We determine the pressure at which the lattice parameter a of Cs2TlAuI6 (P4/mmm) reaches 5.67 Å, within 0.02 Å, using PET-OMAD-S calculations in UPET 0.3.1. Calculations are available only at 0, 2, 4 and 8 GPa.

At 0 GPa, the first calculation yields 5.96 Å. The value so far is too high. Since pressure usually shortens the lattice parameters, the next run used 4 GPa, which gave 5.67 Å. This result lies within the tolerance, which ends the search after two runs.